### Matching a required mean nearest-neighbour distance within a set of crystals that contain tin

Among 11 crystals that contain tin, a crystal with a mean nearest-neighbour distance of 2.85 Å, within 0.03 Å, was sought. Candidates were calculated one after another using revPBE in SIESTA. The table below gives the known mean atomic mass of each candidate.

```
candidate,structure,mean atomic mass (u)
Sr2ZrSnO6,P4/mmm,48
PdSn4,Ccce,116
InAu6Sn,P4/mmm,177
Sn3N4,P6_3/m,59
Ti2SnPb3O9,P4/mmm,65
Si3Ge4Sn,P-43m,62
BaSnO3,cubic perovskite,61
MgSnAs2,P3m1,73
Ba3HfSn2O9,P-3m1,65
CdSnF6,R-3,43
Al2Ga2SnO8,C2/m,34
```

For crystals that contain tin, earlier results indicated that mean nearest-neighbour distance mostly rose with mean atomic mass, with a higher mean atomic mass giving a larger mean nearest-neighbour distance. Candidates were chosen accordingly.

Starting with InAu6Sn, the result was 3.02 Å.

Since the last result exceeded the target, PdSn4 was tried next, as its mean atomic mass of 116 u was lower. It gave 2.86 Å.

Its result lay close enough to the target of 2.85 Å, so this was the crystal that was looked for.